To find which of 9 crystals that contain zinc has a transverse speed of sound of 2.337 km/s within 0.100 km/s, I calculated the candidates one by one using SevenNet at the SevenNet-l3i5+D3(BJ) level.

For each candidate, the volume per atom was already available from earlier calculations. These values are as follows.

| candidate | structure | volume per atom (Å³) |
|---|---|---|
| Zn8TeSeS6 | Cm | 20.956 |
| ZnHgS2 | P3m1 | 22.607 |
| ZnCdSe2 | R3m | 25.628 |
| Mg3ZnF8 | Immm | 11.288 |
| Sc3Zn2AlO8 | R-3m | 11.350 |
| MgZn4CdO6 | Cm | 12.777 |
| ZnSiO3 | Imm2 | 8.844 |
| Mg4ZnO5 | R-3m | 9.437 |
| ZnCdSe2 | P-4m2 | 25.590 |

The choice was guided by earlier results for crystals that contain zinc, in which a larger volume per atom mostly came with a lower transverse speed of sound.

1. I began with ZnCdSe2 (R3m), which gave 1.635 km/s.
2. As the result was below the target, the next candidate needed a smaller volume per atom. Zn8TeSeS6, with 20.956 Å³, gave 2.288 km/s.

That places the crystal within the tolerance, and the search among the candidates ended there.